The aim of this search is the thickness of a film with (11-20) faces that brings the electron affinity of MgO (P6_3/mmc) to 2.370 eV within 0.006 eV. All runs use LDA in SIESTA 5.4.2. All structures were relaxed beforehand with PBE, and I kept them fixed for the calculations reported here. I have set up calculations at 3.5, 5.3, 7 and 8.8 Å only. Settings between these values are not possible.

My first calculation was at 7 Å. The result is 2.406 eV. The result lies above the target. To find out which way to go, I added a run at 3.5 Å, with a result of 2.489 eV.

The last step went the wrong way. The next run, at 8.8 Å on the opposite side, gives 2.371 eV. This meets the target within the tolerance, so I concluded the search after three runs.